Calculations with PBEsol in the unnamed code are run on 14 crystals of space group C2/c in turn. The aim is a band gap of 5.56 eV. The tolerance is 0.20 eV. The following table lists the mean atomic mass of the candidates, which is already known.

\begin{tabular}{lr}
\hline
candidate & mean atomic mass (u) \\
\hline
LaNbO4 & 49.30 \\
SiO2 & 20.03 \\
PdP2 & 56.12 \\
OsO4 & 50.85 \\
Nb2O5 & 37.97 \\
SbO2 & 51.25 \\
K2CO3 & 23.03 \\
BaS2 & 67.15 \\
P3N5 & 20.37 \\
CuO & 39.77 \\
Mg2NbN3 & 30.59 \\
H2CBr2 & 34.77 \\
CaC2 & 21.37 \\
Ga & 69.72 \\
\hline
\end{tabular}

Earlier results cover crystals of space group C2/c. They show that a higher mean atomic mass mostly comes with a smaller band gap. The workflow uses this to pick candidates.

1. The first calculation is for Mg2NbN3. The band gap is 1.33 eV.
2. Since the value is too low, the next crystal needs a lower mean atomic mass. SiO2 has a mean atomic mass of 20.03 u. Its calculated value is 5.70 eV.

The sought crystal has been found. No further candidates are checked.